Here the aim is to find, among 10 films that contain indium, one with an electron affinity of 4.629 eV, within 0.030 eV. The calculations use LDA in PySCF 2.15.1 and cover one candidate at a time. The geometry of each crystal was relaxed beforehand, using PBEsol.

Earlier calculations give the band gap for every candidate. They are listed below.

```
candidate        crystal structure                    film  band gap (eV)
In2SeS(100)                 Pmn2_1                   8.1 Å          0.799
In4AsPN2(100)                    –  8 Å, As at the surface          0.866
InAs(110)              zinc blende                  10.7 Å          0.572
In3As2P(110)                C222_1                  17.1 Å          0.759
In2CS(11-20)                  P3m1                   7.6 Å          0.452
In4SbPN2(100)                    –  8 Å, Sb at the surface          0.959
AlIn2SbAs2(010)               Imm2                   4.3 Å          0.938
In2PN(100)                       –   8 Å, P at the surface          0.821
Al2InAsP2(100)                Imm2                   8.0 Å          1.265
AlIn4P5(11-20)                 R3m                   6.1 Å          0.560
```

The choice is guided by earlier results. For films that contain indium, those with a larger band gap mostly show a smaller electron affinity. The first candidate is AlIn4P5(11-20). Its electron affinity comes out as 4.953 eV. This lies above the target. A crystal with a larger band gap is tried next: In2PN(100), at 0.821 eV. The result is 4.736 eV. By a linear estimate, the target needs a band gap of about 0.950 eV. Among the remaining crystals, In4SbPN2(100) is closest (0.959 eV). It gives 4.296 eV. A straight line through the last two results puts the target at a band gap of about 0.855 eV. Of the candidates left, In4AsPN2(100) comes nearest, at 0.866 eV. It gives 4.560 eV. The search ended without a match. From the results so far and the search rule, the wanted crystal should have a band gap between 0.821 eV and 0.866 eV. None of the untried candidates lies in that range. The closest result was that of In4AsPN2(100), with 4.560 eV.